**A search among crystals that contain silicon for a specified mean nearest-neighbour distance**

This brief records a search among 14 crystals that contain silicon for a mean nearest-neighbour distance of 1.94 Å (tolerance 0.03 Å). Each candidate is calculated in turn with UPET 0.3.1 at the PET-OMat-S level. Each candidate is listed below together with its known mean atomic mass.

```
candidate          mean atomic mass (u)
AlFe3Si (Pm-3m)                      45
Mg2SiSnN4 (I-4)                      31
MgSi2GeN4 (I-4)                      26
HfPdRuSi2 (I-4m2)                    88
Ti2NiPdSi4 (Pm)                      47
CoNiSiGe (Pm)                        55
Hf3WSi8 (Amm2)                       79
Ta2NbSi3Ge3 (C2)                     84
SiGe6C3 (Cm)                         50
Cd2SiGeO6 (R-3)                      42
TiW3Si8 (Immm)                       69
Ti3Co3SiGe2 (P-6)                    55
Zr2SiGeO8 (P-4m2)                    34
Pd2Ir2Si3Ge (Pm)                     94
```

For crystals that contain silicon, previous results indicate that the mean nearest-neighbour distance is mostly larger where the mean atomic mass is higher. The choice of candidates is guided accordingly.

The first candidate is Ti2NiPdSi4, with a mean nearest-neighbour distance of 2.44 Å. Being too high, the last result points to a lower mean atomic mass. MgSi2GeN4, with 26 u, is calculated next and gives 1.88 Å. Drawing a straight line through the last two points gives a mean atomic mass of approximately 28 u. Among the candidates not yet calculated, Mg2SiSnN4 (31 u) is nearest, and it gives 1.90 Å. From the last two results, a straight line indicates a mean atomic mass of roughly 41 u. Cd2SiGeO6, whose mean atomic mass of 42 u is nearest among those left, gives 1.93 Å. With this result inside the tolerance, the crystal is identified and the search stops.